The question is which of 12 antimony-doped crystals has a change in volume per atom of 0.503 %, within 0.100 %. The change in volume per atom is calculated for one candidate at a time with PET-OMAD-S in UPET.

Below, the candidates are listed with their distance to the site's neighbours, taken from earlier calculations.

```
candidate    crystal structure                      defect  mean distance to neighbours (Å)
TiSi                      Pnma  Sb-doped, cell of 32 atoms                           2.6838
MgZnO2                    C2/m  Sb-doped, cell of 24 atoms                           2.2855
Ge2SnTe2Se                P3m1  Sb-doped, cell of 24 atoms                           2.9374
CuAg5Sn2                    Pm  Sb-doped, cell of 32 atoms                           2.9465
NbC                zinc blende  Sb-doped, cell of 32 atoms                           2.1146
Si5Ge                     C2/m  Sb-doped, cell of 36 atoms                           2.5754
Ta4As3P                     C2  Sb-doped, cell of 32 atoms                           2.6997
WSiC2                   P6_3mc  Sb-doped, cell of 32 atoms                           2.0903
HfTiSi2                 P2_1/m  Sb-doped, cell of 32 atoms                           2.7438
SrSi2                CdI2 type  Sb-doped, cell of 27 atoms                           2.6467
SiGe4Sn3                 P-43m  Sb-doped, cell of 32 atoms                           2.6794
HgSn2Pb3Se6                P-1  Sb-doped, cell of 36 atoms                           2.9159
```

Earlier results for antimony-doped crystals show that those with a larger distance to the site's neighbours mostly have a smaller change in volume per atom. This guides the choice of the next candidate.

Sb-doped SrSi2 is calculated first and gives 2.587 %.

Above target. The next choice is Sb-doped CuAg5Sn2, with a larger distance to the site's neighbours of 2.9465 Å, giving 0.474 %.

With this, the crystal that meets the target of 0.503 % is found, and the search ends.